## Screening crystals of space group P6_3/mmc that contain oxygen by volume per atom

Aim: among 12 crystals of space group P6_3/mmc that contain oxygen, find one with a volume per atom of 15.955 Å³, within 0.300 Å³. Candidates are calculated one by one with PET-OMat-S in UPET 0.3.1.

Below are the candidates and their already known mean atomic mass.

\begin{tabular}{lr}
\hline
candidate & mean atomic mass (u) \\
\hline
MgO & 20.2 \\
Mg4Ga2O7 & 26.8 \\
AlBiO3 & 56.8 \\
BaPbO3 & 78.5 \\
CdO & 64.2 \\
AgBiO2 & 87.2 \\
SrHfO3 & 62.8 \\
SrTiO3 & 36.7 \\
GaInO3 & 46.5 \\
InAgO2 & 63.7 \\
GeO2 & 34.9 \\
SrZrO3 & 45.4 \\
\hline
\end{tabular}

Earlier results for crystals of space group P6_3/mmc that contain oxygen show that those with a higher mean atomic mass mostly have a larger volume per atom. This guides the choice here, though the rule is drawn from crystals of space group P6_3/mmc that contain oxygen only.

1. For BaPbO3, the first candidate, the volume per atom is 18.373 Å³.
2. That is too high, so next comes a crystal with a lower mean atomic mass: SrHfO3, at 62.8 u. It gives 14.748 Å³.
3. Linear estimate from the last two results: a mean atomic mass of about 68.0 u. The closest remaining candidate is CdO, at 64.2 u. It gives 16.076 Å³.

This is the crystal in question, and the search ends.